## Finding the strain along [100] under uniaxial stress that gives NaSb (P2_1/c) a chosen transverse strain

Calculations in VASP with PBE are used here. They should find the strain along [100] under uniaxial stress at which NaSb (P2_1/c) reaches a transverse strain of 1.0 %, within 0.1 %. Each run must use one of the listed settings. These are -3, -1.5, +1.5 and +3 %.

The search begins at +1.5 %, with a result of −0.5 %.
We know that a crystal that is stretched in one direction usually shrinks across it. The current value is too low. This points to −3 % as the next setting. The result is 1.0 %.
This is within the tolerance. The search ends.